The question for Si7Ge (Amm2) is which biaxial strain in the (100) plane puts its density at 2.77 g/cm³, allowing 0.01 g/cm³ either way. We find out with PBEsol calculations in VASP. The settings available for the runs were -1, -0.5, 0, +0.5 and +1 %, and no others.

At 0 %, the first calculation gives 2.75 g/cm³. The value so far is too low. Since stretching a crystal usually lowers its density, the next setting should lie on the side that corrects this, so we try −1 %, which gives 2.79 g/cm³. The straight line through the last two points meets the target at roughly −0.50 %. At −0.5 %, the closest available setting, the result is 2.77 g/cm³. Since the result now agrees with the target within the tolerance, no further runs are needed.